**Target band gap of Na3SbSe4 (I-43m) reached through the thickness of a film with (001) faces**

The thickness of a film with (001) faces at which the band gap of Na3SbSe4 (I-43m) reaches 1.63 eV, within 0.03 eV, is sought by calculations with r2SCAN+D4 in the unnamed plane-wave code. The geometries were taken from an earlier relaxation with PBEsol. Calculations are available for 7.4, 11.1, 14.8 and 18.5 Å only.

The first calculation, at 14.8 Å, results in 1.51 eV. With the value too low and only one run available, the direction is unknown. A second run is therefore made at 11.1 Å, giving 1.63 eV. With this, the tolerance is satisfied. In total, two runs were made.